**Finding a crystal with a chosen lattice thermal conductivity at 300 K among crystals that contain phosphorus**

The task is to find, among 10 crystals that contain phosphorus, a crystal whose lattice thermal conductivity at 300 K is 39.69 W/(m K) within 1.00 W/(m K). The calculations use PBEsol in VASP. They are done one candidate at a time.

The following table lists the transverse speed of sound of the candidates. All values come from earlier calculations.

| candidate | structure | transverse speed of sound (km/s) |
|---|---|---|
| In6SbAs3P2 | P3m1 | 2.163 |
| Al2GaP3 | I-4m2 | 4.036 |
| SrCd2P2 | P-3m1 | 2.647 |
| Al2InAsP2 | Cm | 3.233 |
| In2AsP | P-4m2 | 2.331 |
| Al2GaP2N | I-4m2 | 4.156 |
| OsP2 | Pnnm | 4.149 |
| Al2SbP | P3m1 | 3.122 |
| Al2InP3 | Imm2 | 3.515 |
| AlGa2InP4 | I-42m | 3.378 |

Earlier results for crystals that contain phosphorus show a trend. Those with a higher transverse speed of sound mostly have a higher lattice thermal conductivity at 300 K. We use this to guide the choice.

We calculate In6SbAs3P2 first. Its lattice thermal conductivity at 300 K is 9.39 W/(m K). Below the target, so we move to a higher transverse speed of sound. Al2GaP3 (4.036 km/s) yields 39.33 W/(m K). This is the crystal we wanted. No further candidates are needed.